### Searching films that contain tin for a target work function

We search among 10 films that contain tin for one with a work function of 4.0 eV within 0.1 eV, computing one candidate at a time with PBEsol in the unnamed code.

Before the search starts, we list the mean nearest-neighbour distance of each candidate from earlier calculations.

```
candidate          crystal structure                     film  mean nearest-neighbour distance (Å)
Cu3Sn2Bi(10-10)                    –  11 Å, Bi at the surface                               2.5631
MnAlCoSn(110)                      –   8 Å, Sn at the surface                               2.4655
RuSn2(100)                    I4/mcm                   15.9 Å                               2.7045
BeSnSb2(110)                   I-42d                    6.4 Å                               2.4957
InAuSn(11-20)                   R-3m                    4.7 Å                               2.8029
Si3Ge2SnC2(11-20)               P3m1                    5.4 Å                               2.0621
InSn(010)                       C2/m                    8.4 Å                               3.2050
Al2Sn(11-20)                  P6_222                   11.2 Å                               2.8390
Ni3Sn2Bi2(110)                  C2/m                   11.6 Å                               2.5594
Cu2AgSn(001)                    Cmcm                    6.6 Å                               2.6807
```

Among films that contain tin, a larger mean nearest-neighbour distance has mostly gone together with a smaller work function in earlier results, and the search makes use of this.

We start with Cu3Sn2Bi(10-10). The calculation gives 4.2 eV. This is too high, so we take a crystal with a larger mean nearest-neighbour distance next: InAuSn(11-20), whose mean nearest-neighbour distance is 2.8029 Å. It gives 4.2 eV. The result lies above the target. We move to a larger mean nearest-neighbour distance and choose InSn(010) (3.2050 Å), which yields 4.0 eV. With its value inside the tolerance around the target of 4.0 eV, this crystal completes the search after three runs.